Aim: find the biaxial strain in the (001) plane at which the volume per atom of NaLiCl2 (P4/mmm) reaches 19.55 Å³, within 0.06 Å³. Calculations with PBE in VASP answer this. Only the settings -4.5, -3, -1.5 and 0 % can be computed.

The search starts at -1.5 %. The result is 19.94 Å³.

The value is too high. We know that stretching a crystal usually gives it more volume. So we move to -3 %. The result is 19.53 Å³.

This lies within the tolerance. The search is complete after two runs.

An interpolation between runs gives about -2.93 % for exactly 19.55 Å³.